Question: which of 12 crystals of space group P4/mbm has an elastic constant C11 of 309 GPa, within 20 GPa? The elastic constant C11 is calculated with PBEsol in VASP 6.6.1, one candidate at a time. Known formation energy, taken from earlier calculations, per candidate:

```
candidate  formation energy (eV/atom)
ScB2C2                          -0.42
LiLa2Rh2                        -0.47
LaB2C2                          -0.48
YB2C2                           -0.50
Ti2PdSi2                        -0.87
Zr2TiSi2                        -0.92
Ti2WSi2                         -0.74
Ti2RuSi2                        -0.84
SrZrO3                          -3.40
Cr3B2                           -0.48
NaTaO3                          -2.72
Cs2IF                           -2.12
```

In earlier data on crystals of space group P4/mbm, candidates whose formation energy is higher mostly also have an elastic constant C11 that is higher. The next pick relies on this.

1. LaB2C2 is calculated first. It gives 438 GPa.
2. This is too high. The next candidate is Zr2TiSi2, whose formation energy is lower, at -0.92 eV/atom. It gives 272 GPa.
3. A straight line through the last two points meets the target near a formation energy of -0.82 eV/atom. Among those left, Ti2RuSi2 is nearest with -0.84 eV/atom. Its result is 341 GPa.
4. Too high, so the search moves to a lower formation energy. Ti2PdSi2 has -0.87 eV/atom and gives 306 GPa.

This is the crystal searched for. The search ends.